Calculations with PBE in the unnamed plane-wave code were used to determine the uniaxial strain along z at which the volume per atom of HfO2 (fluorite) reaches 11.31 Å³, within 0.02 Å³. No settings other than -3, -2.5, -2, -1.5, -0.5, 0, +0.5, +1, +1.5, +2, +2.5 and +3 % were considered in the calculations.

The first run, at +2 %, gives 11.26 Å³.

The next run used +2.5 %, which gave 11.31 Å³. This setting was chosen on the side indicated by physics, since stretching a crystal usually gives it more volume and the preceding value was too low. The deviation from the target is within the tolerance. The search was therefore closed.